The question here is at which strain along [001] under uniaxial stress the volume per atom of Cd3HgSeS3 (Pm) reaches 26.01 Å³, within 0.03 Å³. We answer it with Stillinger-Weber calculations in LAMMPS 22 Jul 2025. The available settings are -1.5, 0, +1.5 and +3 %, and no others can be run.

Our first run is at 0 %, with a result of 25.62 Å³. Running +1.5 % next gives 25.81 Å³. The choice of side comes from the fact that stretching a crystal usually gives it more volume, and the value before it was too low.

A straight line through the last two runs reaches the target at about +3.1 %. The nearest available setting is +3 %, which gives 26.00 Å³. This falls inside the tolerance, so the search is finished.